# Selecting from crystals that contain magnesium by Debye temperature

One candidate at a time, calculations with PET-OMat-S in UPET determine the Debye temperature until one of 12 crystals that contain magnesium gives 238 K within 6 K. The table below gives the known mean atomic mass for all candidates.

```
candidate	structure	mean atomic mass (u)
Mg3Zn2CdTe6	P3m1	90
MgSnS2	Pmmm	52
MgCuS2	P-4m2	38
Mg3Zn3SeS5	P3m1	42
Mg4Hg2Te4SeS	C2	93
Mg2Zn5CdS8	R3m	47
BaSrMg4	P6_3mc	54
MgTiIn2N4	P-6m2	45
Y2MgNiAg	Cmmm	74
Mg3ZnSe3S	R3m	51
MgIr3N	Pm-3m	123
LiNdMgHg	F-43m	94
```

In earlier results for crystals that contain magnesium, the Debye temperature is mostly lower when the mean atomic mass is higher. The candidates are chosen with this in mind. Starting with MgTiIn2N4, the search obtains 409 K. The result exceeds the target. The search moves to a higher mean atomic mass and takes LiNdMgHg (94 u), which gives 142 K. A straight line through the last two results reaches the target at a mean atomic mass near 76 u. Nearest among those left is Y2MgNiAg (74 u), with a result of 234 K. The crystal therefore fits the target, which ends the search.